Calculations with SevenNet-0 in SevenNet are run on 8 crystals of space group P4/mmm, one after the other, until one has an elastic constant C11 of 271.56 GPa within 4.00 GPa.

The table below lists the formation energy of each candidate from earlier calculations.

```
candidate	formation energy (eV/atom)
Fe2CoPd	0.02
Fe5CoCuPt	-0.05
Fe2NiRu	0.04
Ta2Ru9W	-0.17
Al2Pt8Te	-0.54
LaLuGa2O6	-2.51
SrSn2PbO6	-1.81
KSrTi2O6	-2.74
```

Earlier data on crystals of space group P4/mmm show a trend. A higher formation energy mostly comes with a lower elastic constant C11.

1. A first calculation on Al2Pt8Te gives 208.16 GPa.
2. This is too low. A crystal with a lower formation energy is next: SrSn2PbO6, with -1.81 eV/atom. It gives 270.34 GPa.

This crystal is the one that was looked for.